### Which of the crystals that contain phosphorus has the wanted transverse speed of sound

Which of 16 crystals that contain phosphorus has a transverse speed of sound of 3.93 km/s, within 0.07 km/s? The transverse speed of sound is calculated for one candidate at a time with r2SCAN+D3(BJ) in the unnamed code. Known beforehand is the mean atomic mass of every candidate:

```json
[
  {"candidate": "Al3In3SbAs3P2", "structure": "P31m", "mean atomic mass (u)": 69.49},
  {"candidate": "TiNbPC", "structure": "P4/mmm", "mean atomic mass (u)": 45.94},
  {"candidate": "In6Sb2As3P", "structure": "P31m", "mean atomic mass (u)": 99.02},
  {"candidate": "BeCdSn2P4", "structure": "I-4", "mean atomic mass (u)": 60.34},
  {"candidate": "InP", "structure": "zinc blende", "mean atomic mass (u)": 72.90},
  {"candidate": "Ga4AsP3", "structure": "Cm", "mean atomic mass (u)": 55.84},
  {"candidate": "AlInAsP", "structure": "P3m1", "mean atomic mass (u)": 61.92},
  {"candidate": "TaP", "structure": "I4_1md", "mean atomic mass (u)": 105.96},
  {"candidate": "Al4AsP3", "structure": "Cm", "mean atomic mass (u)": 34.47},
  {"candidate": "Al3Ga2InP6", "structure": "P31m", "mean atomic mass (u)": 43.42},
  {"candidate": "Ta2AsP", "structure": "Pc", "mean atomic mass (u)": 116.95},
  {"candidate": "In4AsP3", "structure": "Cm", "mean atomic mass (u)": 78.39},
  {"candidate": "In2AsP", "structure": "R3m", "mean atomic mass (u)": 83.88},
  {"candidate": "Al2AsP", "structure": "R3m", "mean atomic mass (u)": 39.96},
  {"candidate": "BeSnP2", "structure": "I-42d", "mean atomic mass (u)": 47.42},
  {"candidate": "Zn2Ge2AsP3", "structure": "C2", "mean atomic mass (u)": 55.48}
]
```

Earlier results for crystals that contain phosphorus show that a higher mean atomic mass mostly goes with a lower transverse speed of sound. This guides the choice among the candidates.

1. The search starts with In4AsP3. The result is 2.57 km/s.
2. This is below the target. A candidate with a lower mean atomic mass is needed, and Al2AsP (39.96 u) is chosen. It gives 3.95 km/s.

This crystal matches the target. The search ends after two runs.